The task is to find which of 11 films that contain nitrogen has an ionisation energy of 5.5 eV, give or take 0.1 eV. Each candidate is calculated in turn with PBEsol, using the unnamed plane-wave code.

Previous calculations have established the mean nearest-neighbour distance of every candidate. These values are collected in the following table.

| candidate | crystal structure | film | mean nearest-neighbour distance (Å) |
|---|---|---|---|
| GaInSbN(11-20) | R3m | 3.9 Å | 2.093 |
| Al5GaN6(10-10) | – | 9 Å, Al at the surface | 1.848 |
| YScInN3(11-20) | P3m1 | 8.3 Å | 2.178 |
| Sc3InN4(11-20) | R-3m | 6.4 Å | 2.084 |
| SiGeN2O(100) | P2_1 | 9.6 Å | 1.682 |
| AlN(001) | rock salt | 10.1 Å | 2.012 |
| Sc4AlGaN6(010) | C2/m | 9.2 Å | 2.049 |
| ScInN2(110) | P4/mmm | 4.5 Å | 2.180 |
| YSc4InN6(110) | – | 9 Å, In at the surface | 2.215 |
| GaN(11-20) | wurtzite | 4.8 Å | 1.871 |
| TiSiN2O(010) | Cc | 8.7 Å | 1.693 |

In earlier results for films that contain nitrogen, the mean nearest-neighbour distance and the ionisation energy have mostly moved in opposite directions, so that a larger mean nearest-neighbour distance meant a lower ionisation energy. The search follows this trend. The first candidate is Al5GaN6(10-10), whose ionisation energy comes out at 5.9 eV. Too high, so we move to a larger mean nearest-neighbour distance. The choice is GaN(11-20), whose mean nearest-neighbour distance is 1.871 Å, and its result is 5.7 eV. To bring the value down toward the target, we take AlN(001), with a larger mean nearest-neighbour distance of 2.012 Å. Its result is 4.8 eV. After three runs, the search comes up empty. The results point to a mean nearest-neighbour distance somewhere between 1.871 Å and 2.012 Å for the wanted crystal, but no remaining candidate has one there. The nearest was GaN(11-20), at 5.7 eV.